We searched for the strain along [0001] under uniaxial stress that brought the mean nearest-neighbour distance of Y2InN3 (P-3m1) to 2.3843 Å, within 0.0009 Å, using PET-OMAD-S calculations performed with UPET 0.3.1. The grid of settings comprised -2, -1, 0, +1 and +2 % only.

A first calculation was made at 0 % and gave 2.3888 Å. Because stretching a crystal usually moves its atoms apart, and the result up to that point was too high, -2 % was chosen next. It gave 2.3803 Å. A straight line through the last two runs reached the target at about -1.1 %. The nearest available setting was -1 %, which gave 2.3844 Å. This agreed with the target of 2.3843 Å within the tolerance, and no more runs were needed after three runs.